Screening crystals that contain silicon for a target volume per atom

The goal is a volume per atom of 10.6 Å³, to within 0.4 Å³, among 11 crystals that contain silicon. Candidates are calculated one after another with LDA in VASP. The mean atomic mass of each candidate, known beforehand, is listed below.

| candidate | mean atomic mass (u) |
|---|---|
| ZrVSi2 (Pmn2_1) | 49.58 |
| CaLaAuSi3 (Amm2) | 76.70 |
| SiC (I-4m2) | 20.05 |
| NiRuSi2 (Pmn2_1) | 53.98 |
| Si3Ge (R3m) | 39.22 |
| NiPdSi2 (P4mm) | 55.32 |
| SiTeO4 (Cmmm) | 36.61 |
| ZrSi2Ge2C (Imm2) | 50.78 |
| Ge2SiN4 (Pm) | 32.77 |
| SiGeSn2O8 (C2/m) | 38.84 |
| Si3Ge (P2/m) | 39.22 |

In earlier results for crystals that contain silicon, mean atomic masses and volumes per atom mostly rise together: a higher mean atomic mass, a larger volume per atom. The selection follows this trend.

The first candidate is NiRuSi2, with a volume per atom of 12.5 Å³.

The value exceeds the target, so the next candidate has a lower mean atomic mass. ZrVSi2, at 49.58 u, gives 14.8 Å³.

With ZrVSi2 the result moved the wrong way, which shows that the mean atomic mass does not account for everything. Since that is too high, SiTeO4, with a lower mean atomic mass of 36.61 u, is next. Result: 10.8 Å³.

That is the crystal sought. Search complete after three runs.